### Searching crystals of four elements for a given band gap

We look among 14 crystals of four elements for one whose band gap is 4.794 eV, to within 0.100 eV. Each candidate is calculated separately with HSE06 in Quantum ESPRESSO. Before these calculations, the structures had been relaxed with PBEsol.

Known beforehand, the mean atomic mass of the candidates:

| candidate | mean atomic mass (u) |
|---|---|
| Ba2ZrTiO6 (P4mm) | 51.0 |
| LaScBr4Cl2 (Pm) | 71.8 |
| CdAu2SiS4 (I-42m) | 82.8 |
| Ta2NbPO10 (Cm) | 46.1 |
| Sr2HfTiO6 (P4/mmm) | 49.8 |
| LuScSi2O7 (C2) | 35.3 |
| NaCNO (R3m) | 16.3 |
| ScAl2B3N6 (P31m) | 17.9 |
| BaSr5H3N3 (P31m) | 51.7 |
| ZrWMoO8 (Cm) | 45.4 |
| Ba2ZrTiO6 (Amm2) | 51.0 |
| Li2TaNbO6 (R3) | 38.4 |
| ScAlB2N4 (Pm) | 18.7 |
| LuYMgO4 (I4mm) | 50.3 |

The choice is guided by earlier results for crystals of four elements, in which a higher mean atomic mass mostly meant a smaller band gap.

Starting with CdAu2SiS4, we get a band gap of 1.026 eV. Too low. So next a crystal with a lower mean atomic mass: LuScSi2O7, whose mean atomic mass is 35.3 u. It gives 6.719 eV. The last two results, on a straight line, point to a mean atomic mass of about 51.4 u. BaSr5H3N3 is closest with 51.7 u and gives 2.685 eV. A straight line through the last two results puts the target at a mean atomic mass of about 43.1 u. Of the candidates left, ZrWMoO8 comes nearest, at 45.4 u, and gives 4.171 eV. Below target. Next is Li2TaNbO6, with a lower mean atomic mass of 38.4 u. Result: 4.808 eV. That settles it. This crystal is the one looked for.